## Finding a crystal with a chosen mean nearest-neighbour distance among crystals of space group Pmmm

Among 9 crystals of space group Pmmm, we want the one that reaches a mean nearest-neighbour distance of 2.548 Å, within 0.030 Å. We compute the mean nearest-neighbour distance with PET-MAD-S 1.6 in UPET 0.3.1, one crystal after another. The table gives the mean atomic mass of each candidate, which we know from the start:

```
candidate    mean atomic mass (u)
Ti3NbSi4                    43.61
Sn4Se3S                     92.98
Zr2TiNbSi4                  54.45
GeSn3O8                     46.40
In4SeSO4                    63.43
Zn2GaInNi4                  68.76
AlIn3P4                     61.92
Na2In3Sn2Pb                104.38
TiTaW2                     149.12
```

Here the mean atomic mass helps us. For crystals of space group Pmmm, earlier results show that a higher mean atomic mass mostly means a larger mean nearest-neighbour distance, so we pick candidates accordingly.

The first candidate is Sn4Se3S, which gives 2.972 Å. The result is above the target, so we go for a lower mean atomic mass. With GeSn3O8, at 46.40 u, we get 1.990 Å. A straight line through the last two results puts the target at a mean atomic mass of about 72.87 u. Of the crystals left, Zn2GaInNi4 comes nearest, at 68.76 u, and gives 2.497 Å. Look at what the three runs give us. Together with the search rule, they say the crystal we want has a mean atomic mass between 68.76 u and 92.98 u, with 2.548 Å as the aim. No candidate we have not tried yet lands in that range, so the search stops here. The nearest value belongs to Zn2GaInNi4, at 2.497 Å.